Search among 12 crystals that contain carbon for a Young's modulus of 109.5 GPa, tolerance 10.0 GPa. Each candidate run separately with PET-OMat-S in UPET. Each candidate already has a calculated volume per atom. The values are below.

```
candidate         volume per atom (Å³)
Ta3NbC4 (Cmmm)                    11.3
Lu2MgC2 (P-3m1)                   15.3
HfAlC2 (P-6m2)                    13.4
LaNbC2 (R-3m)                     14.8
SiC (R-3m)                        11.1
TiWCN (P2/m)                      10.0
TiTaVC3 (P3m1)                    10.2
Ti2Mo2CN (Imm2)                   12.7
Zr2NbCN2 (P-3m1)                  12.0
Si8Sn3C (C222)                    21.4
Ge9C (Imm2)                       21.1
Ti2WSiC4 (P3m1)                   12.5
```

We pick using a trend seen before in crystals that contain carbon. Those with a larger volume per atom mostly have a lower Young's modulus. The trend is not assumed beyond crystals that contain carbon.

First candidate: HfAlC2. Young's modulus: 175.8 GPa. Over target, so larger volume per atom next. Candidate LaNbC2, volume per atom 14.8 Å³. Result: 260.9 GPa. Wrong direction with LaNbC2, despite its volume per atom. Keep searching. Over target, so larger volume per atom next. Candidate Ge9C, volume per atom 21.1 Å³. Result: 116.4 GPa. This is the one. We stop here.